### Finding a target formation energy among crystals of space group I-4

Using LDA in GPAW, we calculate the formation energy of 14 crystals of space group I-4 one by one until one reaches -0.2024 eV/atom, within 0.0400 eV/atom.

Values of the volume per atom for all candidates, known from earlier calculations, are given here.

```
candidate   volume per atom (Å³)
Li2AlGaTe4                28.365
Mg2SiSnN4                 11.869
ZrSi5N8                   10.336
MgZnGaAgS4                20.293
LiAl2AgS4                 19.537
GaInAg2Te4                30.129
LiIn2AgS4                 22.288
LiIn2AgSe4                25.527
YInAg2S4                  23.835
Al2HgS4                   21.383
SnSiO4                    17.091
GaCu2BSe4                 18.479
LiIn2AgTe4                31.243
AlCuHg2Se4                24.043
```

Within crystals of space group I-4, the formation energy has mostly been higher where the volume per atom is larger, according to earlier results. This rule, limited to crystals of space group I-4, steers the choice of candidates. We begin with AlCuHg2Se4. Its formation energy comes out as -0.4222 eV/atom. That is too low, so the next candidate has a larger volume per atom: LiIn2AgSe4, with 25.527 Å³. It gives -0.6002 eV/atom. This is a step in the wrong direction. For LiIn2AgSe4 the volume per atom did not predict the result well, which shows that other factors matter too. The search goes on. Since the result lies below the target, we turn to a crystal with a larger volume per atom. This is GaInAg2Te4, at 30.129 Å³, and it gives -0.2179 eV/atom. This is close enough to -0.2024 eV/atom, so this crystal is the answer to the search.